Calculations at the PBE level in VASP were used to locate the biaxial strain in its plane at which BiSBr (single layer) attains an electron affinity of 5.13 eV, to within 0.02 eV. The geometries were taken from earlier relaxations performed with PBEsol. Runs can be carried out only at -1.5, -0.75, 0, +0.75 and +1.5 %, with no intermediate settings.

We began at 0 %, which yields 4.95 eV.

This is too low, and since a single run does not show which direction to take, a second run was made at -0.75 %, giving 4.86 eV.

From a straight line through the last two points, the target should lie at roughly +1.50 %. The run at +1.5 %, the nearest setting available, yields 5.13 eV.

With this result inside the tolerance, the search stops, having taken three runs in total.